Screening crystals of four elements by effective hole mass

We look for the crystal among 9 crystals of four elements whose effective hole mass is 0.5 mₑ, within 0.1 mₑ, and calculate the effective hole mass of one candidate at a time with PBEsol in SIESTA. We take the geometries from an earlier relaxation with r2SCAN. Previous calculations fix the minimum direct gap of every candidate. The table below gathers these results.

```json
[
  {"candidate": "LaYAl2O6", "structure": "R3", "minimum direct gap (eV)": 4.082},
  {"candidate": "BaSrTi2O6", "structure": "Pmm2", "minimum direct gap (eV)": 2.076},
  {"candidate": "ScAlIn2N4", "structure": "I-4m2", "minimum direct gap (eV)": 1.038},
  {"candidate": "Y2ScAlO6", "structure": "P-6m2", "minimum direct gap (eV)": 3.059},
  {"candidate": "Sc2NbSbO8", "structure": "Cm", "minimum direct gap (eV)": 3.388},
  {"candidate": "YNbSi2O8", "structure": "I-4m2", "minimum direct gap (eV)": 2.679},
  {"candidate": "MgPbSeS", "structure": "P-6m2", "minimum direct gap (eV)": 1.026},
  {"candidate": "LiLaTi2O6", "structure": "I-42m", "minimum direct gap (eV)": 2.045},
  {"candidate": "Sr2Zr3SnO9", "structure": "P4/mmm", "minimum direct gap (eV)": 2.817}
]
```

Earlier results for crystals of four elements show that those with a larger minimum direct gap mostly have a larger effective hole mass, and this guides the choice of the next candidate.

1. First in line is Sr2Zr3SnO9, with a calculated effective hole mass of 1.6 mₑ.
2. To bring the result down, the next candidate is BaSrTi2O6, whose minimum direct gap of 2.076 eV is smaller. It gives 1.1 mₑ.
3. From the last two results, a linear estimate places the target at a minimum direct gap of about 1.187 eV. We choose ScAlIn2N4, whose minimum direct gap of 1.038 eV is nearest, and obtain 0.8 mₑ.
4. That is too high, so the next candidate has a smaller minimum direct gap: MgPbSeS, at 1.026 eV. It gives 0.3 mₑ.

The search finds no crystal that meets the target. Its rule and the data collected so far limit the minimum direct gap of the wanted crystal to the range from 1.026 eV to 1.038 eV, but the list of untried candidates contains none in that range. MgPbSeS gives the nearest value, 0.3 mₑ.